Using PBEsol in VASP 6.6.1, we look for the pressure that brings the volume per atom of TiCu (P4/nmm) to 13.55 Å³, within 0.05 Å³. What we have to work with is a fixed set of settings, namely 0, 3, 6 and 12 GPa.

First we try 0 GPa. That gives 13.83 Å³. What we have so far is too high. Physics helps here: pressure lowers the volume per atom. Following that, the next setting is 6 GPa, and it gives 13.31 Å³. Following a straight line through the last two results lands us near 3.2 GPa. Running at the closest setting, 3 GPa, we get 13.56 Å³. That result is within the tolerance, and the search ends.